The question is which of 11 crystals of four elements has an elastic constant C12 of 109.5 GPa, within 3.0 GPa. The elastic constant C12 is calculated for one candidate at a time with PBEsol in VASP. From earlier calculations, formation energy is available for every candidate and is given in the table below.

```
candidate    structure  formation energy (eV/atom)
K2Mg2SbP          P4mm                      -0.597
NaCeTi2O6        Fm-3m                      -3.045
ZnCdHgSe3         P3m1                      -0.448
Ga2InB2N5        I-4m2                      -0.397
Zn3CdTeS3         P3m1                      -0.603
Sr2TiPbO6        Fm-3m                      -2.483
GaIn2As2P        P-4m2                      -0.221
Zn4CdTe2Se3        R3m                      -0.501
Ba2NiMoO6        Fm-3m                      -2.293
Sr2AlBiO6       P4/mmm                      -2.280
SrHfAl2O6       P4/mmm                      -3.055
```

Since earlier results for crystals of four elements show that a lower elastic constant C12 is mostly found together with a higher formation energy, the candidates were chosen accordingly.

1. Starting with Sr2AlBiO6, a value of 67.5 GPa is found.
2. To bring the result up, SrHfAl2O6 was tried, having a lower formation energy of -3.055 eV/atom. It gives 141.5 GPa.
3. Taking the last two results as a straight line, the target corresponds to a formation energy of roughly -2.720 eV/atom. Sr2TiPbO6 (-2.483 eV/atom) is the nearest remaining candidate, and 86.5 GPa is obtained for it.
4. A linear estimate from the last two results places the target near a formation energy of -2.722 eV/atom. The closest remaining candidate is NaCeTi2O6, at -3.045 eV/atom, which gives 108.8 GPa.

The search therefore stops here, since this is the crystal that was sought.